The electron affinity across films with (11-20) faces that contain sulfur: a search for one value

The task: find, among 13 films with (11-20) faces that contain sulfur, a crystal whose electron affinity is 3.4 eV, within 0.1 eV. Each candidate gets its own LDA calculation in CP2K. All structures here are relaxed beforehand with PBE.

We already know the band gap of each candidate from previous calculations. The values are as follows.

```
candidate	crystal structure	film	band gap (eV)
MgPbSeS(11-20)	R3m	8.1 Å	1.73
ZnCdSeS(11-20)	P3m1	4.1 Å	2.49
Al4TeC2S(11-20)	–	7 Å, S at the surface	1.00
MgZnSeS(11-20)	P3m1	8.1 Å	2.40
ZnCd2SeS2(11-20)	P3m1	8.3 Å	1.53
Al2CS(11-20)	R3m	13.8 Å	0.75
ZnCdHgS3(11-20)	P3m1	4.1 Å	1.87
InAgS2(11-20)	R-3m	3.8 Å	2.61
In2CS(11-20)	R3m	3.8 Å	0.96
ZnS(11-20)	R3m	3.8 Å	2.95
Zn2Hg2TeSe2S(11-20)	R3m	10.7 Å	0.76
ZnHg4S5(11-20)	R3m	4.2 Å	1.43
Cd4HgS5(11-20)	R3m	8.4 Å	1.29
```

For films with (11-20) faces that contain sulfur, earlier results link a larger band gap to a smaller electron affinity in most cases. We let this steer the search.

1. We begin the search with InAgS2(11-20) and obtain 4.0 eV.
2. Since the value lies above the target, we move to a larger band gap and take ZnS(11-20), at 2.95 eV. It yields 3.3 eV.

The result lies within the tolerance of the target, which makes this the crystal we seek.